### Identification of a crystal with a target density among crystals of two elements

The question to be answered is which of 12 crystals of two elements has a density of 3.5 g/cm³, within 0.5 g/cm³. The density is calculated for one candidate at a time with PBEsol in GPAW. The search is guided by the mean atomic mass, which is known for each candidate and given in the table below.

```
candidate   structure  mean atomic mass (u)
Cu3Au5         I4/mmm                   147
Al4Te        P4_2/nmc                    47
PbS         NiAs type                   120
ZnRe2          I4/mmm                   146
Ti3Ru5          Im-3m                    81
TaAu           P4/mmm                   189
InSi         wurtzite                    71
CeN         rock salt                    77
CoAg             P3m1                    83
InS          wurtzite                    73
PtPb4            Ccce                   205
MgZr3      Cu3Au type                    74
```

Earlier results for crystals of two elements show a tendency for a higher mean atomic mass to go with a higher density, and this tendency guides the search. A first calculation is made for Ti3Ru5, giving 9.6 g/cm³. Since the result exceeds the target, the next candidate should have a lower mean atomic mass. Al4Te is chosen (47 u), and 3.8 g/cm³ is obtained. The crystal sought has thus been found, after two runs.